Among 11 crystals of three elements, one with a density of 3.4 g/cm³, within 0.1 g/cm³, was sought. The density was calculated for one candidate at a time with the unnamed plane-wave code at the r2SCAN+rVV10 level.

For all candidates, the mean atomic mass was known beforehand. The values are given below.

```
candidate,structure,mean atomic mass (u)
MgCoO3,R-3,26.2
TiNiSi,P-62m,44.9
Ga2Ge2O5,P-3m1,40.5
AgPd2Sn,Heusler,109.9
Cd4HgTe5,I-4,128.8
Ga2CCl2,P-3m1,44.5
ZnSnS2,P-6m2,62.1
Si6GeC5,P3m1,25.1
In5Sb3P2,R3m,100.1
Al3Cu2Ag,P4/mmm,52.7
CaTiO3,cubic perovskite,27.2
```

Among crystals of three elements, a higher mean atomic mass has mostly been found together with a higher density in earlier results. The choice of the next candidate is guided by this.

ZnSnS2 was calculated first, yielding a density of 3.8 g/cm³.

Since the last result was too high, a candidate with a lower mean atomic mass was taken. For Al3Cu2Ag (52.7 u), 6.2 g/cm³ was obtained.

Contrary to the rule of thumb, the result for Al3Cu2Ag departed from the target. The mean atomic mass alone is thus insufficient as a guide, and the search was continued. A result above the target was obtained, so Si6GeC5 was selected, having a lower mean atomic mass of 25.1 u. The calculation gave 3.4 g/cm³.

The target of 3.4 g/cm³ is thus met within the tolerance, and the search is concluded after three runs.